**Search over share of Ti replaced by Sn for the target formation energy of ZrTiO4 (Pmma)**

The question is which share of Ti replaced by Sn gives ZrTiO4 (Pmma) a formation energy of -2.79 eV/atom, within 0.03 eV/atom. It was answered by calculations with HSE06 in the unnamed code. Bear in mind that we can only look at 0, 25, 50, 75 and 100 %, since those are the settings for which runs can be done here.

The search begins at 0 %, which gives -3.30 eV/atom.

The first run sat at one end of the available settings and its value came out too low. That leaves only the settings on one side, so the next run uses 25 %, which gives -3.13 eV/atom.

From the last two runs, a linear estimate places the target at about 75 %. At 75 %, the closest available setting, the result is -2.78 eV/atom.

That is close enough to the target of -2.79 eV/atom, and the search ends.

The table below lists every run described above, in the order in which they were made.

| share replaced (%) | formation energy (eV/atom) |
|---|---|
| 0 | -3.30 |
| 25 | -3.13 |
| 75 | -2.78 |